Search over pressure for a target lattice parameter c in Y2TaNbO8 (P2)

The target is a lattice parameter c of 5.28 Å ± 0.01 Å for Y2TaNbO8 (P2). The pressure is varied, and each setting is evaluated with MACE-MPA-0+D3(BJ) in MACE 0.3.16. The runs are restricted to the settings 0, 4, 8 and 12 GPa.

At 0 GPa, the first calculation yielded 5.35 Å. It is known that pressure usually shortens the lattice parameters. Because the current value is too high, 8 GPa was chosen next, and it yielded 5.28 Å. The required value of 5.28 Å is reproduced within the tolerance. No further settings were tried.